The goal is a density of 6.298 g/cm³ for Ge2SbAsTe5 (P3m1), within 0.006 g/cm³. We change the biaxial strain in the (0001) plane and calculate the density with rev-vdW-DF2, using VASP. Only the settings -1, -0.5, 0, +0.5 and +1 % can be used for the runs.

The search starts at 0 %, with a result of 6.268 g/cm³. So far the result is too low. We use a known fact here: stretching a crystal usually lowers its density. This points to -1 %, which gives 6.329 g/cm³. We draw a straight line through the last two results. It meets the target at about -0.49 %. We run at -0.5 %, the closest setting we have, and get 6.300 g/cm³. This is close enough to 6.298 g/cm³. We stop after three runs.